### The share of Zr replaced by Ti at which ZrZnN2 (P3m1) attains a specified volume per atom

The aim is to find the share of Zr replaced by Ti at which ZrZnN2 (P3m1) attains a volume per atom of 11.12 Å³ (tolerance 0.08 Å³). Calculations with r2SCAN in the unnamed plane-wave code are used to answer this. The admissible settings are limited to 0, 33.3, 66.7 and 100 %.

The run at 100 % returns 10.58 Å³. An extreme setting was used for the first run, and the resulting value fell short of the target. The remaining settings all lie on one side of it. Of these, 33.3 % came next and gave 11.76 Å³. A straight line through the last two runs reaches the target at about 69 %. The nearest available setting, 66.7 %, gives 11.17 Å³. This meets the target within the tolerance. The search concludes after three runs.